Searching crystals that contain gallium for a given band gap

So we have 15 crystals that contain gallium to pick from. Target band gap: 5.038 eV, tolerance 0.200 eV. Calculations are rSCAN in GPAW, one crystal at a time. Structures first, then these numbers. The structures were relaxed with PBEsol.

First, the mean atomic mass. We already have it for all of them:

\begin{tabular}{lrr}
\hline
candidate & structure & mean atomic mass (u) \\
\hline
AlGa7As5P3 & Pm & 61.41 \\
Al3GaInBP6 & Cm & 38.51 \\
NaGaSi2O6 & C2/c & 24.49 \\
Sr2GaSbO6 & Fm-3m & 46.27 \\
GaIn2AsP2 & I-4m2 & 72.71 \\
AlGa3SbAs3 & Cm & 72.83 \\
Ga4As2PN & I-4 & 59.21 \\
Al2GaP3 & Imm2 & 36.10 \\
AlGaO3 & R-3 & 28.94 \\
GaBi & P4/nmm & 139.35 \\
AlGa5N6 & P3m1 & 38.30 \\
Ga2AsP & C2/m & 61.34 \\
ScGaN2 & R3m & 35.67 \\
ScGa2InO6 & R3 & 39.52 \\
GaN & zinc blende & 41.87 \\
\hline
\end{tabular}

Earlier results on crystals that contain gallium tell us something. Mean atomic masses and band gaps mostly move in opposite directions there. A higher mean atomic mass points to a smaller band gap. That guides the search. We start with ScGaN2. Its band gap comes out at 2.677 eV. The value is too low, so we move to a lower mean atomic mass. We take NaGaSi2O6 (24.49 u) and get 5.178 eV. That matches 5.038 eV. This is the one. It took two runs.